Using VASP 6.6.1 with r2SCAN, I determine at which pressure the lattice parameter a of Ti3TaNb4Ru8 (P4mm) is 3.000 Å, to within 0.003 Å. I can run the calculations only at the following settings: 0, 4, 8 and 16 GPa.

I start at 0 GPa. The result is 3.060 Å. The result so far is too high. Since pressure usually shortens the lattice parameters, I move to 4 GPa, which gives 3.044 Å. A straight line through the last two runs reaches the target at about 15.0 GPa. The nearest available setting is 16 GPa, which gives 3.002 Å. That meets the target of 3.000 Å within the tolerance, and the search ends after three runs.